For TiTa2WSi4 (Pmm2), I searched for the strain along [010] under uniaxial stress that sets its mean nearest-neighbour distance to 2.6303 Å, within 0.0010 Å, using PBE in Quantum ESPRESSO. I could only run the calculations at -1, -0.5, 0, +0.5 and +1 %, so the answer has to come from those settings.

At 0 %, the result is 2.6260 Å.

So far the value was too low. It is well established that stretching a crystal usually moves its atoms apart, so the next setting to try was +0.5 %, and it gave 2.6307 Å. That is close enough to the target of 2.6303 Å, so the search ends after two runs.